Finding the share of Te replaced by Se that gives BeTe (zinc blende) a set band gap

Target: a band gap of 2.94 eV for BeTe (zinc blende), within 0.05 eV. Calculations with G0W0@PBE in VASP 6.6.1 search over share of Te replaced by Se. Structural relaxation used a different method, PBEsol. The search is limited to runs at 0, 25, 75 and 100 %.

At 25 %, the result is 2.71 eV. That is too low, and one run does not show which way to go. A second run at 100 % gives 3.63 eV.

One side of the target is at 25 %, the other at 100 %. The run at 75 %, between them, gives 2.95 eV. This is within tolerance of the target, 2.94 eV, and the search ends after three runs. Interpolating between runs puts exactly 2.94 eV at about 72.9 %.